This search asks which of 9 crystals of space group F-43m reaches a minimum direct gap of 3.444 eV, within 0.100 eV. We use WC in SIESTA and calculate one candidate at a time. The table below lists the mean nearest-neighbour distance for each candidate, taken from earlier calculations.

| candidate | mean nearest-neighbour distance (Å) |
|---|---|
| Si5GeN8 | 1.8452 |
| PtTeS | 2.4963 |
| ZnSO4 | 1.5584 |
| CaSO4 | 1.6094 |
| Hf5GeN8 | 2.0501 |
| Li2CuSb | 2.7279 |
| HgSO4 | 1.6095 |
| SrZrHfPbO6 | 2.2308 |
| SrHfTiPbO6 | 2.1422 |

Earlier results for crystals of space group F-43m show that those with a larger mean nearest-neighbour distance mostly have a smaller minimum direct gap. We used this to guide our choice of candidates. The first candidate is Li2CuSb, and its minimum direct gap comes out as 0.974 eV. We need to bring the value up, so the next crystal should have a smaller mean nearest-neighbour distance. We pick SrHfTiPbO6 (2.1422 Å) and get 2.533 eV. The last two results define a straight line, which meets the target at a mean nearest-neighbour distance of about 1.7999 Å. Of the remaining candidates, Si5GeN8 with 1.8452 Å is nearest to this, and it gives 3.418 eV. We can stop here, since Si5GeN8, at 3.418 eV, is close enough to 3.444 eV. The search took three runs.